**Finding a target band gap among crystals that contain germanium**

Starting from 9 crystals that contain germanium, candidates were calculated one by one with RPBE+D3 in VASP 6.6.1 to find one with a band gap of 1.17 eV, within 0.10 eV.

The table below lists the formation energy of the candidates, taken from earlier calculations.

| candidate | structure | formation energy (eV/atom) |
|---|---|---|
| ZnCdGeS4 | Imma | -0.455 |
| SiGeO4 | C2 | -2.082 |
| Zn2Cd2SiGeS8 | C2/m | -0.509 |
| Si2GeSnO8 | P1 | -2.028 |
| GeS2 | P4_2/nmc | -0.372 |
| GeS2 | I-42d | -0.396 |
| GeS2 | Pa-3 | -0.016 |
| Si2GeC | R3m | 0.373 |
| ZnGeN2 | P-6m2 | 0.722 |

In earlier results for crystals that contain germanium, those with a higher formation energy mostly had a smaller band gap, and this trend guided the search. The search began with Si2GeC, whose band gap came out as 0.00 eV. Being too low, this pointed to a crystal with a lower formation energy. The choice was GeS2 (I-42d), with -0.396 eV/atom, and it gave 2.39 eV. The straight line through the two latest results met the target at a formation energy of about -0.003 eV/atom, and GeS2 (Pa-3), at -0.016 eV/atom, was the nearest candidate left. It gave 0.00 eV. From the last two results, a straight line pointed to a formation energy of about -0.202 eV/atom. The remaining crystal closest to this was GeS2 (P4_2/nmc), with -0.372 eV/atom. Its result was 1.14 eV. The search ended here, since this crystal was the one being looked for.